A target bulk modulus among crystals of space group Immm that contain nitrogen

Calculations with SevenNet-0+D3(BJ) in SevenNet 0.13.0 are run on one candidate at a time to find which of 9 crystals of space group Immm that contain nitrogen has a bulk modulus of 156.09 GPa, within 2.00 GPa. Earlier calculations supply the volume per atom for the candidates, tabulated here.

\begin{tabular}{lr}
\hline
candidate & volume per atom (Å³) \\
\hline
YSc6N7 & 11.700 \\
Sc6GaN7 & 10.921 \\
Sc4InN5 & 11.441 \\
Sc2InN3 & 11.641 \\
Y2InN3 & 13.969 \\
Sc6AlN7 & 10.757 \\
Al2InN3 & 9.795 \\
Ga2InN3 & 10.789 \\
Lu2InN3 & 13.040 \\
\hline
\end{tabular}

For crystals of space group Immm that contain nitrogen, earlier data link a larger volume per atom to a lower bulk modulus in most cases, and this steers the selection.

Candidate one is Sc6AlN7: 217.99 GPa.

Too high, so the search moves to a larger volume per atom and takes Y2InN3, with 13.969 Å³. The result is 151.50 GPa.

Below target. Next is Lu2InN3, whose volume per atom is smaller, at 13.040 Å³. It returns 157.37 GPa.

That matches the target of 156.09 GPa within the tolerance, so this is the crystal looked for, found after three runs.